Let me now determine at which pressure the isotopically pure lattice thermal conductivity at 300 K of GaP (zinc blende) equals 119 W/(m K) to within 1 W/(m K). I calculate it with PBEsol, running VASP 6.6.1. My calculations are limited to the following settings: 0, 0.5, 1 and 1.5 GPa.

Starting at 1.5 GPa, I find 126 W/(m K).

My first run used a setting at one end of the range, and the value came out too high. That leaves settings on one side only, so I try 1 GPa next, which gives 123 W/(m K).

From a straight line through the two latest points I estimate about 0.33 GPa. So I run at 0.5 GPa, the nearest setting available, and find 119 W/(m K).

This is near enough to 119 W/(m K), and the search is finished.